PBEsol calculations in GPAW are used to find the share of Cd replaced by Hg at which CdCN2 (R-3m) has a volume per atom of 12.956 Å³, to within 0.050 Å³. Only the settings 0, 33.3, 66.7 and 100 % are open for runs.

Initial setting 100 % gives 13.899 Å³.

The first run used a setting at one end of the available range, and its value came out too high. Only settings on one side remain, so the next run uses 33.3 %. It gives 13.260 Å³.

Drawing a straight line through the last two results gives about 2 %. 0 % is the nearest setting and yields 12.945 Å³.

That is near enough to 12.956 Å³, so the search ends after three runs.